## A target effective hole mass among crystals that contain oxygen

This part records a search among 8 crystals that contain oxygen for an effective hole mass of 1.9 mₑ, within 0.1 mₑ. Each candidate was calculated on its own with PBEsol in VASP 6.6.1. The structures used here had already been relaxed with LDA. For reference, this table shows the minimum direct gap of each candidate from earlier calculations.

```
candidate      structure  minimum direct gap (eV)
LuTaO4                Pc                    3.666
ScInCdO4             R3m                    1.346
NbInPb2O6         P4/mmm                    1.587
Al2O3               C2/m                    4.995
Ge3SnO8             C2/m                    1.542
Mg2GeSnO6             R3                    3.627
InPb2SbO6         P4/mmm                    1.735
ZrHfIn4Si2O14         Cm                    2.923
```

I chose candidates using a trend from earlier results for crystals that contain oxygen. Within this group, a larger minimum direct gap is mostly accompanied by a larger effective hole mass.

I started with NbInPb2O6, whose effective hole mass came out as 0.6 mₑ. The value lies below the target, so I went on to Mg2GeSnO6, whose minimum direct gap is larger (3.627 eV). It gave 1.9 mₑ. Since this result is within the tolerance, I stopped here. This is the crystal the search was for.